Matching a wanted effective hole mass with one of the crystals that contain arsenic

To find which of 9 crystals that contain arsenic has an effective hole mass of 0.76 mₑ, within 0.01 mₑ, we run GLLB-SC calculations in GPAW 26.7.0 on one candidate at a time. The crystal structures were relaxed beforehand with another method, PBEsol.

From earlier calculations we already know the band gap for each candidate:

| candidate | structure | band gap (eV) |
|---|---|---|
| Al2GaAs3 | P3m1 | 1.87 |
| Al3BAs4 | Amm2 | 0.83 |
| Al2SbAs | Pmn2_1 | 1.56 |
| MgSiAs2 | I-42d | 2.16 |
| AlGa2InAs4 | P-4m2 | 1.00 |
| Al4Sb3As | Cm | 1.66 |
| Al2GaIn3As3P3 | Cm | 1.97 |
| Mg3AsH3 | Pm-3m | 4.41 |
| Al7Ga2As6P3 | Cm | 2.44 |

Among crystals that contain arsenic, a larger band gap mostly goes with a larger effective hole mass, according to earlier results. This helps us choose. We start with Al2SbAs. Its effective hole mass comes out as 0.36 mₑ. Too low. We pick a crystal with a larger band gap, Mg3AsH3 (4.41 eV), and get 0.76 mₑ. That is close enough to the target of 0.76 mₑ, so this crystal is the answer.